This search aims to find which of 14 crystals that contain silicon reaches a transverse speed of sound of 2.674 km/s, to within 0.100 km/s. The calculations use PET-OMat-S in UPET, one crystal after another.

The mean atomic mass of all candidates is already available and is shown below.

| candidate | mean atomic mass (u) |
|---|---|
| Hf2PdPtSiGe (Pmm2) | 126.53 |
| TaSi4C5 (P3m1) | 35.33 |
| Ni4RuSi10 (Immm) | 41.11 |
| Si4GeSn3 (P2) | 67.64 |
| W2MoSi4Ge2 (C2) | 80.14 |
| Pd6Si2Ge (P-62m) | 85.26 |
| Hf2TiNiSi4 (Pm) | 71.98 |
| Mn4FeRh7Si4 (P-43m) | 69.27 |
| YAl2SiGe (P3m1) | 48.72 |
| TiPtSi2 (Pmn2_1) | 74.78 |
| Ti4SiN3 (P6_3/mmc) | 32.70 |
| VFeSi (half-Heusler) | 44.96 |
| VPtSi (P-62m) | 91.37 |
| CoNiPt6Si8 (Cm) | 94.55 |

In earlier calculations on crystals that contain silicon, a higher mean atomic mass has mostly been accompanied by a lower transverse speed of sound, which gives the search a sensible direction.

For Ni4RuSi10, the first crystal tried, the result is 2.984 km/s. The value lies above the target. A higher mean atomic mass is needed, and YAl2SiGe, with 48.72 u, gives 3.210 km/s. The result for YAl2SiGe does not follow the rule of thumb and ends up further from the target. Clearly the mean atomic mass is not everything, and the search proceeds. Since the value is above the target, the search moves to a crystal with a higher mean atomic mass, namely Si4GeSn3 (67.64 u), which gives 2.838 km/s. Drawing a straight line through the two latest results suggests a mean atomic mass of roughly 75.98 u. The nearest remaining candidate is TiPtSi2, at 74.78 u, which yields 2.542 km/s. A linear estimate places the target at a mean atomic mass of around 71.60 u, so the next candidate is Hf2TiNiSi4, whose mean atomic mass is 71.98 u. It gives 2.408 km/s. Against expectation, Hf2TiNiSi4 takes the value away from the target. The mean atomic mass alone cannot decide the matter, and the search goes on. Since the value is below the target, the search moves to a crystal with a lower mean atomic mass, namely Mn4FeRh7Si4 (69.27 u), which gives 2.630 km/s. The result sits close enough to the target to settle the matter, and the search ends with this crystal after six runs.